**Finding the strain along [0001] under uniaxial stress at which Mg5ZnTe6 (P-31m) reaches a target mean nearest-neighbour distance**

Which strain along [0001] under uniaxial stress gives Mg5ZnTe6 (P-31m) a mean nearest-neighbour distance of 2.9378 Å, allowing 0.0010 Å? The answer comes from calculations with r2SCAN, run in the unnamed code. Runs can only be done at -2, -1, 0, +1 and +2 %. Nothing in between is available.

The first run, at +1 %, gives 2.9471 Å. We know that stretching a crystal usually moves its atoms apart. With the value so far too high, the next setting to try is 0 %. It gives 2.9420 Å. A straight line through the two latest runs crosses the target at about -0.8 %. The run at -1 %, nearest to this, gives 2.9372 Å. The target of 2.9378 Å is met within the tolerance, and the search finishes after three runs.

All runs from this section appear below in the order of calculation.

```
strain (%)  mean nearest-neighbour distance (Å)
1                                        2.9471
0                                        2.9420
-1                                       2.9372
```